### Picking a crystal with a given formation energy from crystals of four elements

Goal: among 10 crystals of four elements, find one whose formation energy is −1.1124 eV/atom, allowing 0.0500 eV/atom either way. We run PBEsol in VASP 6.6.1 for one candidate at a time.

Earlier calculations give the mean nearest-neighbour distance for each candidate:

```
candidate          mean nearest-neighbour distance (Å)
TiInFeCo (F-43m)                                2.5851
IrRu5WMo (Amm2)                                 2.6675
LiFeAsO4 (Pnma)                                 1.8180
WMoSi2Ge2 (C2/m)                                2.6281
Ca3HfAs2C (P-6m2)                               2.6012
Y2Sc3In3N8 (Pm)                                 2.2861
Li2MnCoO4 (I-4m2)                               1.9234
Y2ScAl3N6 (P3m1)                                1.9959
Ga4Sb2AsP (P-42m)                               2.4724
In2B3Sb3As2 (Cm)                                2.2849
```

Earlier results for crystals of four elements show that those with a larger mean nearest-neighbour distance mostly have a higher formation energy. We use that to pick the next candidate. The first candidate, Li2MnCoO4, gives −1.7107 eV/atom. That is too low, so we pick a crystal with a larger mean nearest-neighbour distance next: Y2Sc3In3N8, whose mean nearest-neighbour distance is 2.2861 Å. It gives −1.1472 eV/atom. The result falls inside the tolerance, so this crystal is the one we were after.